**Tuning the transverse strain of InN (rock salt) by strain along [001] under uniaxial stress**

At which strain along [001] under uniaxial stress does the transverse strain of InN (rock salt) come to -0.33 %? The tolerance is 0.05 %. Runs are done with MACE-MPA-0 in MACE. Calculations can be done for -1.6, -0.8, +0.8 and +1.6 % and for no other settings.

First setting -0.8 %. The value comes out as 0.25 %. The value so far is too high. It is known that a crystal that is stretched in one direction usually shrinks across it. So the next setting is +1.6 %. It gives -0.46 %. By a straight line through the last two results, the target lies near +1.16 %. +0.8 % is the closest setting available. It yields -0.23 %. The target of -0.33 % is not met by any setting. It lies between the results for +0.8 % and +1.6 %. Both miss the tolerance. +0.8 % gives the closest value, -0.23 %. Interpolation suggests about +1.15 %.